At which pressure does the volume per atom of La3Mn3Al2C2 (P-4m2) come to 17.9 Å³, within 0.1 Å³? Calculations with PBEsol in VASP answer this. Runs are possible at 0, 4, 8 and 12 GPa and at no other setting.

Starting at 0 GPa, the calculation gives 19.1 Å³. With the result too high, the choice of the next setting follows from the fact that pressure lowers the volume per atom. Running 8 GPa gives 17.1 Å³. From the last two runs, a linear estimate places the target near 4.8 GPa. The run at 4 GPa, the nearest available setting, gives 17.9 Å³. This meets the tolerance, and no further runs are needed.

For reference, all runs are collected in the following table in the order they were made.

| pressure (GPa) | volume per atom (Å³) |
|---|---|
| 0 | 19.1 |
| 8 | 17.1 |
| 4 | 17.9 |